One candidate at a time, PET-OMat-S calculations in UPET give the Young's modulus of 10 crystals of space group P4/mmm, until one reaches 181.02 GPa within 4.00 GPa.

The table below collects the volume per atom of all candidates, as obtained in earlier calculations.

```json
[
  {"candidate": "Al6NiPtRh4", "volume per atom (Å³)": 13.49},
  {"candidate": "CsCu4As3", "volume per atom (Å³)": 21.05},
  {"candidate": "K2WSnO6", "volume per atom (Å³)": 13.47},
  {"candidate": "HfNbSiC", "volume per atom (Å³)": 15.11},
  {"candidate": "TaCo2Rh", "volume per atom (Å³)": 12.99},
  {"candidate": "Ba2VRuO6", "volume per atom (Å³)": 13.04},
  {"candidate": "MnW", "volume per atom (Å³)": 13.50},
  {"candidate": "Al3Ni2Ru", "volume per atom (Å³)": 12.60},
  {"candidate": "Co5NiCu2", "volume per atom (Å³)": 11.11},
  {"candidate": "CsYZr2O6", "volume per atom (Å³)": 14.44}
]
```

The choice of candidate follows a trend from earlier results for crystals of space group P4/mmm: where the volume per atom is larger, the Young's modulus is mostly lower. The search starts with Ba2VRuO6, which gives 223.13 GPa. The result is too high, so the next candidate has a larger volume per atom: CsYZr2O6, with 14.44 Å³. It gives 182.28 GPa. The result is close enough to the target, and the search stops at this crystal.